### Control of the change in volume per atom of Mn2SeS (P-6m2) by pressure

The question was at which pressure the change in volume per atom of Mn2SeS (P-6m2) comes to -22.9 %, within 0.5 %. We answered it with PBEsol calculations in VASP 6.6.1. The accessible settings are restricted to 5, 10, 15 and 20 GPa.

The first run, at 10 GPa, gave -17.8 %. The result exceeded the target. A second run at 5 GPa was needed to see which way to move, and it gave -12.6 %. The last two runs define a straight line that meets the target at roughly 14.9 GPa. The nearest setting we could use was 15 GPa, and it gave -20.7 %. From the last two runs, a linear estimate puts the target at about 17.7 GPa. The run at the nearest setting, 20 GPa, yielded -23.0 %. This lies within the tolerance of the target value. No further runs are needed.

A complete record of the runs, in the order in which they were made, is given in the table below.

| pressure (GPa) | change in volume (%) |
|---|---|
| 10 | -17.8 |
| 5 | -12.6 |
| 15 | -20.7 |
| 20 | -23.0 |